The strain normal to the plane of WMoO6 (Pmma) as a function of biaxial strain in the (100) plane

I now ask what biaxial strain in the (100) plane brings the strain normal to the plane of WMoO6 (Pmma) to -0.121 %, allowing a tolerance of 0.020 %. To find out, I carried out a series of PBE calculations in VASP 6.6.1. The available data are limited to the settings -2, -1, +1 and +2 %.

The first run, at -2 %, gives 0.255 %. The search has so far produced a value that is too high. As a crystal that is stretched in a plane usually gets thinner across it, the setting to try next is +1 %. Its result is -0.119 %. This meets the target of -0.121 % within the tolerance, which concludes the search.